### The uniaxial stress of Sr3Hf2O7 (I4/mmm) as a function of strain along [110] under uniaxial stress: locating a target value

Our question concerns Sr3Hf2O7 (I4/mmm): which strain along [110] under uniaxial stress yields a uniaxial stress of 2.0 GPa within 0.4 GPa? We proceed by running PBEsol calculations in VASP. Since calculations could be done at -2, -1, +1 and +2 % only, the question must be answered among these values.

Starting at +2 %, we find 3.9 GPa. The value so far is too high. Since more stretching needs more tensile stress, the next setting to try is −1 %, which gives −2.0 GPa. A straight line through the last two runs reaches the target at about +1.0 %. The nearest available setting is +1 %, which gives 2.0 GPa. We have thus reached 2.0 GPa within the tolerance, and the search finishes here.